Among 12 crystals of space group Cm, the one with a Debye temperature of 177.93 K, within 20.00 K, is sought. The Debye temperature is calculated for one candidate at a time, with GFN1-xTB in tblite 0.8.0. Earlier work provides mean nearest-neighbour distance for each candidate, as listed in the following table.

```
candidate   mean nearest-neighbour distance (Å)
In6SbAs3P2                                 2.61
AlB5As2P4                                  2.03
In7AsP6                                    2.59
Ge3Sn2                                     2.51
Si4Ge5Sn                                   2.46
Si4PbC5                                    1.95
Al2AsP                                     2.38
GaInP2                                     2.45
In2AsP                                     2.59
Ga6SbAsP4                                  2.46
Al4Ga2AsP5                                 2.40
Ga2AsP                                     2.46
```

It has been found for crystals of space group Cm that, where the mean nearest-neighbour distance is larger, the Debye temperature is mostly lower. This guides the search.

A first calculation is made for Ga2AsP. It gives 318.84 K.

Too high a value is found. Next comes In6SbAs3P2, whose mean nearest-neighbour distance is larger, at 2.61 Å. The result is 188.95 K.

This is the crystal that was looked for, and the search ends.